## Finding the biaxial strain in the (001) plane that gives Pt (fcc) a wanted density

Question: what biaxial strain in the (001) plane gives Pt (fcc) a density of 20.517 g/cm³, within 0.020 g/cm³? Runs at several settings with MACE-MPA-0 in MACE answer it. The available settings are -1.2, 0, +1.2 and +2.4 %. Runs at other values are not possible.

The first run, at 0 %, gives 20.607 g/cm³. The value so far is too high. Since stretching a crystal usually lowers its density, the next setting should lie on the side that corrects this, so the next run uses +2.4 %. It gives 20.413 g/cm³. A linear estimate through the two latest runs points to about +1.1 %. Taking the nearest setting, +1.2 %, we obtain 20.505 g/cm³. This is within the tolerance, so the search stops here.